Searching crystals of four elements for a target effective electron mass

One at a time, 17 crystals of four elements are calculated with mBJ in VASP 6.6.1 until one shows an effective electron mass of 0.20 mₑ, within 0.04 mₑ. Prior to the calculations, PBE was used to relax the crystal structures.

The band gap of each candidate is known from earlier calculations and is listed below.

| candidate | structure | band gap (eV) |
|---|---|---|
| Ag6WSiO8 | R3 | 1.8 |
| Li4PbSe2I2 | P4/mmm | 1.4 |
| Al4GaInN6 | Pm | 2.9 |
| TaNbAg2O6 | R-3 | 1.7 |
| Ti2SnPb3O9 | Cm | 2.9 |
| RbCd2AsS | I-4m2 | 0.8 |
| BaSrZr2O6 | I-42m | 4.4 |
| CsInTeSe | Fmmm | 2.1 |
| ZrSnSe2S2 | C2 | 1.5 |
| Zr2HfSiO8 | Cmm2 | 3.8 |
| V4Co4Si3Sn | P-43m | 0.8 |
| SiSn2CO8 | C2 | 4.4 |
| AlGa2P2N | P3m1 | 0.7 |
| Cs4Ga3BSe12 | P1 | 2.4 |
| YScIn2N4 | P-1 | 1.9 |
| Al4BiSb2As | I-42m | 1.3 |
| Zr2HfGeO8 | Pmm2 | 2.2 |

Since earlier results for crystals of four elements show a larger band gap mostly going with a larger effective electron mass, the candidates are chosen accordingly. Calculated first, Ti2SnPb3O9 gives 1.23 mₑ. Too high a result calls for a smaller band gap, and AlGa2P2N, with 0.7 eV, gives 0.22 mₑ. Since this is within the tolerance of the target value, this crystal is the one that was looked for, found after two runs.